**Finding the biaxial strain in the (100) plane that gives BaSrBi (Imm2) its target volume per atom**

Goal: find the biaxial strain in the (100) plane at which the volume per atom of BaSrBi (Imm2) reaches 42.39 Å³, within 0.20 Å³. We run PBE calculations in VASP. The setup allows runs at -3.6, -2.4, -1.2 and 0 % and at no other settings.

We start at 0 % and get 43.46 Å³.

So far the value is too high, and stretching a crystal usually gives it more volume. This points to -2.4 % as the next setting. It gives 41.95 Å³.

Drawing a straight line through the last two points puts the target near -1.7 %. At -1.2 %, the nearest option, we obtain 42.70 Å³.

The available settings offer no match. -2.4 % and -1.2 % are neighbours whose results enclose 42.39 Å³, and both miss it by more than the tolerance. The nearest is -1.2 %, which gives 42.70 Å³, and a straight line between the results crosses the target near -1.7 %.